So, for GaInAsP (P3m1), we're looking for the biaxial strain in the (0001) plane where the volume per atom comes out at 24.89 Å³, within 0.05 Å³. Each run is a GFN1-xTB calculation in tblite 0.8.0. Our options for the calculation are 0, +1, +2 and +3 %. Any answer has to be one of these.

The first run, at 0 %, gives 24.56 Å³. With the value too low, and given that stretching a crystal usually gives it more volume, the next setting to try is +1 %. It gives 24.91 Å³. So we are within the tolerance of the target and can stop here. An interpolation between the runs gives about +0.94 % as the setting for exactly 24.89 Å³.